Here we search for the biaxial strain in the (100) plane that gives Ga2InSb3 (I-4m2) a mean nearest-neighbour distance of 2.6508 Å, with a tolerance of 0.0020 Å, by running PET-OMAD-S+D3(BJ) calculations in UPET. Runs are available at -1.2, 0, +1.2 and +2.4 % and at no other settings.

The first run, at +1.2 %, gives 2.6609 Å. The result is too high, and stretching a crystal usually moves its atoms apart. Following that, we choose −1.2 % for the next run and obtain 2.6346 Å. A straight line through the last two runs reaches the target at about +0.3 %. The nearest available setting is 0 %, which gives 2.6504 Å. This is within the tolerance of the target, so the search ends here after three runs.